At which biaxial strain in the (110) plane does the density of PbSe (rock salt) reach 8.711 g/cm³? We allow a tolerance of 0.010 g/cm³ and find the answer with LDA calculations in CP2K. The settings available to us are limited to -0.8, 0, +0.8 and +1.6 %, so the search has to stay within these values.

Our first calculation is at 0 %, and the result is 8.786 g/cm³. The value so far is too high. We know that stretching a crystal usually lowers its density, so the next setting should lie on the side this points to. We try +1.6 %, which gives 8.622 g/cm³. If we draw a straight line through the last two results, it meets the target at roughly +0.73 %. We take the closest available setting, +0.8 %, and get 8.708 g/cm³. This is within the tolerance, so we stop. In total the search needed three runs.